Using PET-OMat-S in UPET 0.3.1, we calculate the shear modulus of 8 crystals that contain silver one by one until one reaches 43 GPa, within 1 GPa.

The following table collects the formation energy of the candidates from earlier calculations.

```
candidate	structure	formation energy (eV/atom)
Li4In2CoAg	R3m	-0.16
CuAg	P3m1	0.10
Fe2Co3Ag3	P4mm	0.23
Al2Cu3Ag3	Pmm2	-0.06
In8Co2AgAu	P422	0.01
Cd3CoNi3Ag	P4mm	0.20
NiAg7	Cmmm	0.09
Ag3AuCl4	I4/mmm	-0.41
```

Earlier data on crystals that contain silver show a tendency that helps here. Those with a higher formation energy mostly also have a higher shear modulus, and the next candidate is chosen accordingly.

First calculated is NiAg7, and the result is 25 GPa. That is too low, so the next candidate has a higher formation energy: Cd3CoNi3Ag, with 0.20 eV/atom. It gives 25 GPa. The value is too low. A higher formation energy should help, so Fe2Co3Ag3 (0.23 eV/atom) is next. Its result is 43 GPa. With this result the search is complete, and this is the crystal that was looked for.